Which share of In replaced by Al gives In4SbAs2P (Cmmm) a lattice parameter a of 8.173 Å, to a tolerance of 0.030 Å? Runs with PBEsol in the unnamed code settle the question. The settings open to calculation are restricted to 0, 25, 50, 75 and 100 %.

The search begins at 100 %, which gives 7.668 Å.

The search began at the end of the range. That first value was too low. So the remaining settings all lie on one side. Next comes 75 %, which gives 7.872 Å.

Since the last step helped but fell short, the setting is taken further, to 25 %, where the result is 8.105 Å.

A straight line through the last two runs reaches the target at about 10 %. The nearest available setting, 0 %, gives 8.188 Å.

That result lies within the tolerance, and the search is complete.